### Finding a crystal with a chosen transverse speed of sound among crystals of space group R-3m

Which of 13 crystals of space group R-3m has a transverse speed of sound of 2.57 km/s, within 0.10 km/s? We calculate the transverse speed of sound with PET-OMat-S in UPET, one candidate after another. Each candidate comes with a known mean atomic mass, collected in the table below.

| candidate | mean atomic mass (u) |
|---|---|
| Sn2TeSe | 111.00 |
| Hf3V2CN4 | 70.54 |
| CuScO2 | 35.12 |
| ZrSi5N8 | 24.55 |
| Ga4As3 | 71.95 |
| AuIrS2 | 113.33 |
| Zr5HfN8 | 53.33 |
| Cu3Pt2 | 116.16 |
| Cs4NbBiCl12 | 69.94 |
| NiCu4 | 62.58 |
| Li2GaNi3 | 43.28 |
| ZrHf | 134.86 |
| Mg6SbAs3 | 49.24 |

Earlier results for crystals of space group R-3m show that those with a higher mean atomic mass mostly have a lower transverse speed of sound. This guides the choice of candidates. We begin with Zr5HfN8, which gives 3.44 km/s. We continue with Ga4As3, whose mean atomic mass is higher at 71.95 u, because the last result is too high. This yields 1.00 km/s. A straight line through the last two results crosses the target at a mean atomic mass near 59.97 u. We therefore calculate NiCu4, whose mean atomic mass of 62.58 u is closest, and get 2.58 km/s. With this value within the tolerance, the search has found its crystal after three runs.